Screening crystals that contain zinc for a given minimum direct gap

Which of 11 crystals that contain zinc has a minimum direct gap of 2.9 eV, within 0.1 eV? We calculate the minimum direct gap one candidate at a time with PBEsol+D3(BJ) in VASP. Structures used here come from earlier relaxations with r2SCAN.

The following table gives the known mean atomic mass for all candidates.

```
candidate   structure  mean atomic mass (u)
ZnSe         wurtzite                  72.2
Zn2CdSeS2       I-4m2                  64.4
Zn2SiGeAs4        I-4                  66.4
MgZn7Se2S6       P3m1                  52.0
BaSrZnP2       Cmc2_1                  70.5
Zn2BeSe2S        P3m1                  55.0
MgZnO2           Pmmn                  30.4
Zn2SiGeP4         I-4                  44.4
MgZn4O5          C2/m                  36.6
MgZnO2         Pmc2_1                  30.4
CaZn3O4          Amm2                  37.5
```

For crystals that contain zinc, earlier results link a higher mean atomic mass to a smaller minimum direct gap in most cases. Candidates are picked with this in mind.

The calculation for ZnSe, the first candidate, yields a minimum direct gap of 1.2 eV. Since the value is below the target, we turn to MgZnO2 (Pmmn), with a lower mean atomic mass of 30.4 u. It returns 2.9 eV. That meets the target of 2.9 eV within the tolerance. The search ends here, after two runs.